The task: find, among 11 crystals that contain cobalt, a crystal whose density of states at the Fermi level comes within 0.03 states/eV per atom of 0.30 states/eV per atom. FLEUR computes one candidate after the other with PBEsol. The structures come from an earlier relaxation with PBE. Below, each candidate appears with its known mean atomic mass.

\begin{tabular}{lr}
\hline
candidate & mean atomic mass (u) \\
\hline
CoTe (NiAs type) & 93.27 \\
FeCoNi (I4mm) & 57.82 \\
FeCoPd2 (P4/mmm) & 81.90 \\
ZnCoPdPt (Pmm2) & 106.45 \\
CoCu5Sn2 (Pmm2) & 76.76 \\
CoSn (NiAs type) & 88.82 \\
CoAg (R-3m) & 83.40 \\
CoSi2 (I4/mmm) & 38.37 \\
CoSi2 (fluorite) & 38.37 \\
CoB (Cmcm) & 34.87 \\
FeCoNi2 (P4/mmm) & 58.04 \\
\hline
\end{tabular}

Earlier data on crystals that contain cobalt suggest that the mean atomic mass and the density of states at the Fermi level rise together: a higher mean atomic mass mostly comes with a higher density of states at the Fermi level. The choice of candidates follows this.

For CoCu5Sn2, the first candidate, the calculation returns 0.56 states/eV per atom. To bring the value down, we try FeCoNi, with a mean atomic mass of 57.82 u, which is lower. It returns 1.25 states/eV per atom. Against expectation, FeCoNi takes the result further from the target. The mean atomic mass clearly does not settle everything, and the search goes on. Since the value lies above the target, we choose CoSi2 (I4/mmm) for its lower mean atomic mass, 38.37 u. Its result is 0.30 states/eV per atom. This is the crystal the search is after, found after three runs.